We search for the pressure that brings the density of W2Te3Se (P3m1) to 10.447 g/cm³, with a tolerance of 0.040 g/cm³. Each run uses PBE+D3(BJ) in the unnamed plane-wave code. Only the settings 0, 1.5, 3 and 4.5 GPa are available for runs.

The first run, at 0 GPa, gives 9.938 g/cm³.

The value so far is too low. Since pressure raises the density, the next run uses 3 GPa. It gives 10.452 g/cm³.

The value is close enough to the target, so the search ends after two runs.